# Screening crystals of space group R3m for a target volume per atom

Target: a volume per atom of 12.875 Å³, within 0.700 Å³, among 12 crystals of space group R3m. Candidates are run one by one with rev-vdW-DF2 in Quantum ESPRESSO. Already available for all candidates is the mean atomic mass:

| candidate | mean atomic mass (u) |
|---|---|
| GeS | 52.34 |
| SnAs2Te2Se2 | 97.39 |
| Al2TeSe | 65.13 |
| AlBN2 | 16.45 |
| Ga2Ge3Te6 | 102.09 |
| GeTe | 100.11 |
| TaSeS | 97.33 |
| ScBN2 | 20.95 |
| Si4GeC3 | 27.63 |
| SiPbP2 | 74.31 |
| GeSe | 75.80 |
| In4SnC2 | 86.00 |

Earlier results for crystals of space group R3m show that those with a higher mean atomic mass mostly have a larger volume per atom. This guides the choice here.

1. First: Ga2Ge3Te6, with a volume per atom of 27.127 Å³.
2. Above the target. A lower mean atomic mass is tried with Si4GeC3 (27.63 u), which gives 13.323 Å³.

That matches the target of 12.875 Å³, so this is the crystal sought. The search ends after two runs.